# How the biaxial strain in the (0001) plane can bring GaIn3Se2S2 (R3m) to a wanted mean nearest-neighbour distance

Using VASP with rev-vdW-DF2, runs at several settings were made to find the biaxial strain in the (0001) plane at which the mean nearest-neighbour distance of GaIn3Se2S2 (R3m) is 2.5707 Å, within 0.0020 Å. Only the settings 0, +0.8, +1.6 and +2.4 % were available for the runs.

The first run, at +0.8 %, gives 2.5740 Å. It is known that stretching a crystal usually moves its atoms apart. As the current value was too high, this pointed towards 0 %, and that run returned 2.5664 Å. Neither 0 % nor +0.8 % meets the tolerance, although the target of 2.5707 Å lies between their results and the two settings are neighbours. The closest result is 2.5740 Å, from +0.8 %. Drawing a straight line between both results gives about +0.45 % for the target.